Screening of crystals that contain lithium for a prescribed bulk modulus

Sought is the crystal among 15 crystals that contain lithium with a bulk modulus of 90.2 GPa, within 4.0 GPa. The bulk modulus is calculated one candidate at a time with PET-OMat-S in UPET.

The volume per atom of each candidate is known from earlier calculations and is listed below.

| candidate | structure | volume per atom (Å³) |
|---|---|---|
| Li3Ge2 | P4/mbm | 16.97 |
| Li2Zn4NiPt | R-3m | 13.46 |
| Li5MoAsPN | Pmmm | 12.99 |
| Li2MgMnPd4 | R-3m | 14.56 |
| Li2VS2 | P-4m2 | 18.37 |
| LiPd3Pt6 | Pm | 15.16 |
| LiAg2 | CdI2 type | 16.89 |
| Li2NiP2O7 | Imma | 12.80 |
| Li3Hg | Fm-3m | 17.38 |
| Li2FeO3 | Cmc2_1 | 11.14 |
| Li2ZrWO6 | R3 | 11.11 |
| Li6Sb2Se3S3 | P1 | 22.13 |
| Li3Ag | Fm-3m | 16.78 |
| LiZnPO4 | I-4 | 12.30 |
| LiGaTeS | Aem2 | 25.48 |

The choice is guided by a trend seen in earlier results for crystals that contain lithium: as the volume per atom rises, the bulk modulus mostly falls. The first candidate is LiAg2, with a bulk modulus of 56.6 GPa. This is too low, so a crystal with a smaller volume per atom is taken next: Li2Zn4NiPt, with 13.46 Å³. It gives 95.5 GPa. From a straight line through the two latest results, a volume per atom of about 13.93 Å³ is expected. Of the remaining crystals, Li2MgMnPd4 (14.56 Å³) is nearest, giving 92.4 GPa. With three runs made in total, this crystal is identified as the one sought.